### How the pressure must be set to reach the wanted band gap in ZrTiGe2O6 (P4/mmm)

Problem: at which pressure does the band gap of ZrTiGe2O6 (P4/mmm) reach 1.197 eV, to within 0.009 eV? This is answered by calculations with PBE in GPAW. Restrict the search to 0, 2, 4, 6 and 8 GPa, since these are the only settings at which runs can be carried out.

The first run, at 0 GPa, gives 1.065 eV. Since the first run was already at an end of the range and came out too low, all remaining settings lie on one side. 4 GPa is next and gives 1.168 eV.

A straight line through the two latest results meets the target near 5.1 GPa, so the next run is at 6 GPa: 1.215 eV. So no available setting reaches 1.197 eV within the tolerance: 4 GPa and 6 GPa are neighbours whose results lie on either side of it. We settle on 6 GPa, the closer of the two, with 1.215 eV. By linear interpolation the target corresponds to about 5.2 GPa.